Screening of crystals of space group Pmm2 that contain tungsten for a target density of states near the Fermi level

Among 10 crystals of space group Pmm2 that contain tungsten, a crystal with a density of states near the Fermi level of 0.665 states/eV per atom within 0.008 states/eV per atom is sought. The candidates are calculated one after another with PBE in SIESTA.

The following table gives the mean atomic mass of every candidate, which is known in advance.

```
candidate   mean atomic mass (u)
NbWCN                       75.7
NiIrW2                     154.6
W2SiC                      101.9
VWN2                        65.7
PtRuW2                     166.0
AgIrW2                     166.9
Ti3WSi2Ge2                  66.1
CuIrW2                     155.9
CuIrWMo                    133.9
PtIrWMo                    166.8
```

For crystals of space group Pmm2 that contain tungsten, it is known from earlier results that the density of states near the Fermi level is mostly higher where the mean atomic mass is higher. This relation served as a guide in the search.

1. The search is begun with PtIrWMo, giving 0.538 states/eV per atom.
2. The result lies below the target. Accordingly, AgIrW2, whose mean atomic mass of 166.9 u is higher, is calculated next and gives 0.673 states/eV per atom.

The target of 0.665 states/eV per atom is reached within the tolerance, and the search was completed after two runs with this crystal.